Finding the biaxial strain in the (100) plane that gives TaNbN2 (Pmm2) the wanted density

I looked for the biaxial strain in the (100) plane at which TaNbN2 (Pmm2) has a density of 11.47 g/cm³, allowing 0.03 g/cm³ either way, using PBE in VASP 6.6.1. Runs are possible only at the following settings: -1.2, 0, +1.2 and +2.4 %.

A first run at -1.2 % gave a value of 11.68 g/cm³. With the result too high, I relied on the fact that stretching a crystal usually lowers its density. That points towards 0 %, which gave 11.46 g/cm³. With this result the target is met within the tolerance, after two runs.